Here the target is a mean nearest-neighbour distance of 2.5326 Å for Al2In3As5 (Imm2), within 0.0060 Å, and the quantity we vary is the share of As replaced by P. Calculations are done with PBE in VASP 6.6.1. Keep in mind that calculations are available only at 0, 20, 60, 80 and 100 %, so the answer has to be one of these settings.

At 20 %, the first calculation yields 2.5180 Å.

The value is below the target. With only one point we cannot yet tell the direction, so we try 0 %, which gives 2.5494 Å. Neither 0 % nor 20 % gives a result within the tolerance, although the target of 2.5326 Å lies between them and they are adjacent settings. The closest result is the one for 20 %, namely 2.5180 Å. A straight-line estimate between the two places the target at about 11 %.